The elastic constant C11 of 13 crystals that contain sulfur is calculated one candidate at a time, with MACE-MPA-0 in MACE 0.3.16, until one reaches 69.76 GPa within 6.00 GPa. Earlier calculations give the volume per atom for each candidate, as follows.

| candidate | structure | volume per atom (Å³) |
|---|---|---|
| Zn3Se2S | I-4m2 | 22.5 |
| Zn3HgTe2SeS | P3m1 | 27.5 |
| MnCuS2 | R-3m | 16.7 |
| HgPbS2 | P-4m2 | 31.6 |
| InAgSO | R3m | 16.9 |
| Zr6FeS2 | P-62m | 18.3 |
| ZnPbSeS | R3m | 29.3 |
| Ba2ZrTiS6 | Fm-3m | 24.0 |
| GdTiSO2 | P4/mmm | 14.7 |
| Ge3Te2S | I4/mmm | 24.8 |
| GaInS3 | R32 | 20.7 |
| Be2CdHgS4 | P3m1 | 20.1 |
| GeS | rock salt | 20.3 |

For crystals that contain sulfur, earlier results link a larger volume per atom to a lower elastic constant C11 in most cases. The choice follows this rule.

First candidate: ZnPbSeS. Its elastic constant C11 comes out as 51.60 GPa. The value lies below the target, so Ge3Te2S is chosen for its smaller volume per atom, 24.8 Å³. It yields 93.69 GPa. Following a linear estimate, the target should lie at a volume per atom of about 27.4 Å³. No remaining crystal is closer to this than Zn3HgTe2SeS, at 27.5 Å³. Its result is 60.40 GPa. The search found no match. By the results and the search rule, the wanted crystal should have a volume per atom from 24.8 Å³ to 27.5 Å³, and no untried candidate lies in that range. The closest result was 60.40 GPa, for Zn3HgTe2SeS.